Calculations with optB88-vdW in CP2K were made, one candidate at a time, to find which of 12 crystals of four elements reached an elastic constant C11 of 108.66 GPa, within 4.00 GPa.

Before the search, the mean nearest-neighbour distance of every candidate was available from earlier work, and these values were tabulated as follows.

```
candidate  structure  mean nearest-neighbour distance (Å)
AlGaInSb3       P3m1                               2.7347
NbWMo2S8       P-6m2                               2.4386
CsKHCl          P4mm                               2.7779
Al3BAs2P2       P3m1                               2.2698
HgSiBiN         P3m1                               2.1441
AlGaSbAs        P3m1                               2.5560
WMoTe2Se2      P-6m2                               2.6628
BiSbTe2Se        R3m                               3.0799
SnBiSbTe4        R3m                               3.1537
Zn3HgSeS3       P3m1                               2.4100
ReWSe2S2       P-6m2                               2.4955
BiSbTeSe2        R3m                               2.9725
```

In selecting candidates, I relied on the trend found earlier for crystals of four elements: those with a larger mean nearest-neighbour distance mostly showed a lower elastic constant C11. For the first candidate, ReWSe2S2, the calculation gave an elastic constant C11 of 164.53 GPa. As the result lay above the target, CsKHCl was taken next for its larger mean nearest-neighbour distance of 2.7779 Å, and it gave 22.43 GPa. The last two results, joined by a straight line, pointed to a mean nearest-neighbour distance of about 2.6065 Å. The nearest remaining candidate, AlGaSbAs with 2.5560 Å, gave 103.60 GPa. The search ended without a match. Based on the results and the rule that guided the search, the wanted crystal should have had a mean nearest-neighbour distance between 2.4955 Å and 2.5560 Å, but none of the untried candidates fell in that range. The closest result was that of AlGaSbAs, at 103.60 GPa.